**Target minimum direct gap in crystals of space group P6_3/mmc**

The question is which of 11 crystals of space group P6_3/mmc reaches a minimum direct gap of 4.47 eV, with a tolerance of 0.05 eV. Candidates are calculated individually with r2SCANh in VASP. All structures had previously been relaxed with PBEsol. The mean atomic mass is already known for every candidate and is listed below.

<table>
<tr><th>candidate</th><th>mean atomic mass (u)</th></tr>
<tr><td>InCuO2</td><td>52.6</td></tr>
<tr><td>NaLiS</td><td>20.7</td></tr>
<tr><td>YCuO2</td><td>46.1</td></tr>
<tr><td>AlCuO2</td><td>30.6</td></tr>
<tr><td>SiO2</td><td>20.0</td></tr>
<tr><td>RbLiS</td><td>41.5</td></tr>
<tr><td>CsLiS</td><td>57.3</td></tr>
<tr><td>KLiS</td><td>26.0</td></tr>
<tr><td>SnO2</td><td>50.2</td></tr>
<tr><td>ScGaO3</td><td>32.5</td></tr>
<tr><td>GaCuO2</td><td>41.3</td></tr>
</table>

The candidates are crystals of space group P6_3/mmc. For such crystals of space group P6_3/mmc, earlier results link a higher mean atomic mass with a smaller minimum direct gap in most cases. The choice relies on this link.

For the first candidate, SnO2, the minimum direct gap comes out as 3.32 eV.

Since the value is below the target, a crystal with a lower mean atomic mass is chosen next. This is GaCuO2 (41.3 u), which gives 3.26 eV.

The rule of thumb fails for GaCuO2, whose result lies further from the target. The mean atomic mass is thus not decisive on its own, and further candidates are calculated. To bring the value up, KLiS is calculated next, with a lower mean atomic mass of 26.0 u. It yields 4.10 eV.

To bring the value up, NaLiS is calculated next, with a lower mean atomic mass of 20.7 u. It yields 4.47 eV.

The calculation for NaLiS gives 4.47 eV, which meets the target of 4.47 eV after four runs.